Using SevenNet 0.13.0 with SevenNet-0, candidates from 10 crystals that contain boron are calculated one by one until one has a formation energy of −0.561 eV/atom within 0.040 eV/atom.

The mean nearest-neighbour distance of each candidate is known from earlier calculations, as listed below.

```json
[
  {"candidate": "ThYNi4B4C2 (Cmmm)", "mean nearest-neighbour distance (Å)": 1.8802},
  {"candidate": "Nb3B2 (P4/mbm)", "mean nearest-neighbour distance (Å)": 2.2407},
  {"candidate": "TiNbB4 (Immm)", "mean nearest-neighbour distance (Å)": 1.9879},
  {"candidate": "AuBO2 (P3m1)", "mean nearest-neighbour distance (Å)": 1.6530},
  {"candidate": "Ag4B3C (P-6m2)", "mean nearest-neighbour distance (Å)": 2.0053},
  {"candidate": "AlB2BiO6 (C2)", "mean nearest-neighbour distance (Å)": 1.4885},
  {"candidate": "Cr2WB3 (Cmcm)", "mean nearest-neighbour distance (Å)": 1.9963},
  {"candidate": "ScBSb2 (Amm2)", "mean nearest-neighbour distance (Å)": 2.3854},
  {"candidate": "Nb5B6 (Cmmm)", "mean nearest-neighbour distance (Å)": 2.1079},
  {"candidate": "Mg2MnB6 (C2/m)", "mean nearest-neighbour distance (Å)": 1.9070}
]
```

Guiding the choice is a trend from earlier results for crystals that contain boron: those with a larger mean nearest-neighbour distance mostly have a higher formation energy.

A first calculation, for Mg2MnB6, returns −0.275 eV/atom.

Since the result exceeds the target, ThYNi4B4C2 follows, with a smaller mean nearest-neighbour distance of 1.8802 Å, and yields −0.538 eV/atom.

This is the crystal that was looked for. It meets −0.561 eV/atom, and the search needed two runs.